**The lattice parameter c across crystals of the WC type that contain iridium and the search for a target value**

Using PBEsol in VASP, we calculate the lattice parameter c of 8 crystals of the WC type that contain iridium one by one until a value of 4.71 Å, within 0.02 Å, is found.

For all candidates, the mean atomic mass is known in advance, as given in the following table.

| candidate | mean atomic mass (u) |
|---|---|
| CuIr | 127.88 |
| PtIr | 193.65 |
| AuIr | 194.59 |
| IrRu | 146.64 |
| AgIr | 150.05 |
| IrMo | 144.09 |
| CoIr | 125.58 |
| LiIr | 99.58 |

Earlier results for crystals of the WC type that contain iridium show a tendency for the lattice parameter c to be larger when the mean atomic mass is higher. This is used to guide the selection. A first calculation for CoIr yields 4.11 Å. The value falls short of the target, so we turn to a higher mean atomic mass and calculate AuIr (194.59 u), which yields 4.71 Å. This value agrees with the target of 4.71 Å within the tolerance, so this crystal is the one looked for.